BaSr3F8 (R-3m): matching a target volume per atom by adjusting the biaxial strain in the (0001) plane

This search asks which biaxial strain in the (0001) plane gives BaSr3F8 (R-3m) a volume per atom of 16.95 Å³, within 0.02 Å³. The calculations are done with PBEsol in VASP 6.6.1. Runs can be done at -1, -0.5, 0, +0.5 and +1 %, but not at any setting in between or beyond.

A first calculation at 0 % yields 16.90 Å³.

The value we have is too low, and we know that stretching a crystal usually gives it more volume. That points us to +1 %. This run gives 17.08 Å³.

Drawing a straight line through the last two points puts the target near +0.28 %, so we run at +0.5 %, the closest setting available, and get 16.99 Å³.

Between 0 % and +0.5 %, two neighbouring settings, the result crosses the target of 16.95 Å³, yet neither result is close enough to count. The best we can offer is +0.5 %, which gives 16.99 Å³. Linear interpolation places the target near +0.28 %.